The aim is to find, among 10 crystals of three elements, one with a maximum zone-centre phonon frequency without LO shift of 375.52 cm⁻¹ to within 20.00 cm⁻¹. Candidates are calculated one after another using r2SCAN in VASP. Known values of the mean atomic mass for all candidates appear in the table below.

| candidate | mean atomic mass (u) |
|---|---|
| Cr2CdS4 (spinel) | 49.23 |
| MgSnN2 (R3m) | 42.76 |
| MgCuP (P4/nmm) | 39.61 |
| SrInSn (P6_3/mmc) | 107.05 |
| Hg3Te2Se (I-4m2) | 155.99 |
| SrMg2N2 (P-3m1) | 32.85 |
| Y2ScN3 (Immm) | 44.13 |
| SrCN2 (R-3m) | 31.91 |
| CaBrCl (Cmmm) | 51.81 |
| YSc4N5 (I4/m) | 33.88 |

Previous results show a trend within crystals of three elements: a higher mean atomic mass mostly goes with a lower maximum zone-centre phonon frequency without LO shift. The search uses this to choose.

For the first candidate, Y2ScN3, the maximum zone-centre phonon frequency without LO shift comes out as 536.93 cm⁻¹. The value is above the target. Moving to a higher mean atomic mass, the search turns to Cr2CdS4 (49.23 u), which gives 388.20 cm⁻¹. Since its value falls within the tolerance, this crystal is the one sought.